Dependence of the volume per atom of SiO2 (rutile) on strain along [100] under uniaxial stress

Target: volume per atom of SiO2 (rutile) equal to 7.873 Å³ ± 0.005 Å³, varying the strain along [100] under uniaxial stress. Method: PBEsol, run in ABINIT. Runs can be performed at -1, 0, +1 and +2 %, and at no other setting.

Run 1: at +1 %, result 7.838 Å³. Present result: too low. Relevant relation: stretching a crystal usually gives it more volume. Next setting: +2 %. Result at +2 %: 7.873 Å³. The result lies within the tolerance, so the search ends here.